At which share of Mg replaced by Ba does the density of MgO (rock salt) come to 4.9 g/cm³, within 0.1 g/cm³? This is found out here by a series of calculations with r2SCAN+D4, carried out in VASP 6.6.1. For this question, the settings at which runs can be carried out are 0, 25, 50, 75 and 100 %, and no others.

The first run is made at 25 %, and a value of 4.2 g/cm³ is obtained. Here the result lies too low. To find out which way to go, a second run is needed, and it is made at 50 %. A value of 4.9 g/cm³ is obtained. At 50 %, 4.9 g/cm³ is obtained, which is close enough to 4.9 g/cm³. In total, two runs were needed.